The question is at which strain along [001] under uniaxial stress the volume per atom of Sn (I4_1/amd) reaches 26.711 Å³, within 0.020 Å³. We answer it with SG4 calculations in VASP 6.6.1. In this protocol, the allowed settings are fixed to -1.2, 0, +1.2 and +2.4 %. Intermediate settings cannot be run.

We start at −1.2 % and obtain 26.472 Å³.
Known from physics: stretching a crystal usually gives it more volume. With the current value too low, the search moves to 0 % and obtains 26.570 Å³.
From a linear estimate through the two most recent runs, the target should lie at about +1.7 %. The next run is at +1.2 %, the nearest available setting, and gives 26.722 Å³.
With this, the target of 26.711 Å³ is met within the tolerance, and the search stops.